Target: lattice parameter a of In3Cu5O4 (Cm) equal to 5.7326 Å within 0.0090 Å, varying pressure. Method PBEsol, code VASP 6.6.1. There are no runs outside 0, 1.5, 3, 4.5 and 6 GPa, so intermediate settings cannot be checked.

A first run at 0 GPa yields 5.9081 Å.

Current result: too high. Pressure usually shortens the lattice parameters, so the correction points one way, and 3 GPa is the next run. It gives 5.8165 Å.

From a linear estimate the target lies at about 5.7 GPa, so next is 6 GPa, the closest available. It gives 5.7306 Å.

This meets the target within the tolerance. Total: three runs.